Calculations with PET-OMAD-S in UPET 0.3.1 were used to find the pressure at which the elastic constant C11 of LiCu2Si (Heusler) is 156.97 GPa, within 5.00 GPa. Only 0, 5, 10, 15 and 20 GPa can be run, and nothing in between.

Starting at 0 GPa gives 132.36 GPa. Result of the first run is too low, and it was taken at the outermost setting. The search therefore continues on the only side left, with 10 GPa, giving 184.92 GPa.

A straight-line estimate through the last two runs gives about 4.7 GPa. Running the nearest setting, 5 GPa, yields 158.40 GPa. The target was 156.97 GPa, and this result is within the tolerance, which ends the search.